Goal: find the pressure that gives Co3IrSi3Ge (R3) a density of 9.37 g/cm³, to within 0.02 g/cm³. Each run is a PBE calculation in SIESTA 5.4.2. Calculations exist for 0, 2.5, 5 and 7.5 GPa and for no other settings.

First run: 0 GPa, giving 9.06 g/cm³.
The current value is too low, and pressure raises the density. We therefore try 2.5 GPa and get 9.17 g/cm³.
From the last two runs, a straight line hits the target at roughly 7.0 GPa. At 7.5 GPa, the closest setting, the result is 9.37 g/cm³.
That matches 9.37 g/cm³ within the tolerance, and the search is done.